**Which biaxial strain in the (001) plane gives Al5SbAs4 (I-4m2) the wanted volume per atom**

I want to know at which biaxial strain in the (001) plane the volume per atom of Al5SbAs4 (I-4m2) reaches 24.226 Å³, within 0.020 Å³. I answer this with PBEsol calculations in VASP 6.6.1. The available runs cover -1, -0.5, 0, +0.5 and +1 % and nothing in between.

I start at 0 % and get 24.119 Å³. With the value too low, I used what is known from physics: stretching a crystal usually gives it more volume. That pointed me to +0.5 %, and the run gave 24.234 Å³.

So the answer is +0.5 %, where the value is 24.234 Å³, close enough to 24.226 Å³. I needed two runs. Between the runs, the interpolated setting for exactly 24.226 Å³ is about +0.465 %.